Using PBEsol in VASP, we determine the strain along [0001] under uniaxial stress at which ZrTa4C5 (R-3m) attains a volume per atom of 11.27 Å³, to within 0.01 Å³. We compute this quantity only at 0, +0.8, +1.6 and +2.4 %.

The search begins at +1.6 %, which yields 11.36 Å³. With the current value too high, we turn to +0.8 %, because stretching a crystal usually gives it more volume. This run yields 11.32 Å³. A linear estimate from the last two runs puts the target near -0.20 %, so we run at 0 %, the closest available setting, and obtain 11.27 Å³. With this value inside the tolerance around the target of 11.27 Å³, the search concludes.